### Target volume per atom among crystals that contain aluminium

This page records a search among 10 crystals that contain aluminium for a volume per atom of 27.030 Å³, with a tolerance of 0.400 Å³. Each candidate is calculated in turn with PBEsol in VASP 6.6.1. We already have the mean atomic mass for all the candidates. It is given in the table below.

| candidate | structure | mean atomic mass (u) |
|---|---|---|
| ScAlGa2N4 | Pm | 33.43 |
| Y4Al4SiGe3 | Amm2 | 59.13 |
| Hf3Ti3Al2Pt | Amm2 | 103.12 |
| Sr2AlSbO6 | Fm-3m | 42.00 |
| Al3InSb2As2 | Amm2 | 73.64 |
| Al2InBP4 | P3m1 | 37.94 |
| Al9Ni2Pt | P4/mmm | 46.28 |
| Al2Ga5As5P2 | R3m | 59.94 |
| ErAl2 | cubic Laves | 73.74 |
| Ca2NbAlO6 | Fm-3m | 29.60 |

Among crystals that contain aluminium, a higher mean atomic mass has mostly gone with a larger volume per atom in earlier results. We use this to choose the next candidate.

A first calculation, for Al2Ga5As5P2, yields a volume per atom of 21.991 Å³.

The result is too low. Choosing a higher mean atomic mass, we take Al3InSb2As2, whose mean atomic mass is 73.64 u, and get 27.236 Å³.

This crystal is the one sought, which ends the search after two runs.